Finding a target mean nearest-neighbour distance among crystals of three elements

Finding which of the 11 crystals of three elements has a mean nearest-neighbour distance of 2.0418 Å, within 0.0400 Å, meant calculating the candidates one after the other, which I did with MACE-MPA-0 in MACE 0.3.16.

I started from the known mean atomic mass of each candidate, listed in the table below.

```
candidate          mean atomic mass (u)
MgNi2Te3 (P6_322)                  87.4
VCrS4 (I-4)                        38.5
ZrRu6Si6 (P6/mmm)                  66.6
Sn5Se2S3 (R-3m)                    84.8
TaNb3Rh12 (Im-3m)                 105.9
YHfRu2 (P4/mmm)                   117.4
Li2SnF6 (P-31m)                    27.4
ScAlN2 (I4_1/amd)                  25.0
GaTl3S4 (I422)                    101.4
Mg6Se5S (C2/m)                     47.7
Cs6I4O (R-3c)                     120.1
```

Since earlier results for crystals of three elements show that a higher mean atomic mass mostly comes with a larger mean nearest-neighbour distance, I let this guide the choice. To begin with I took ZrRu6Si6, which gave 2.4371 Å. To bring the value down, the next candidate needed a lower mean atomic mass, so I took Li2SnF6 (27.4 u), which gave 2.0257 Å. That matches 2.0418 Å, so this crystal is the one the search was after.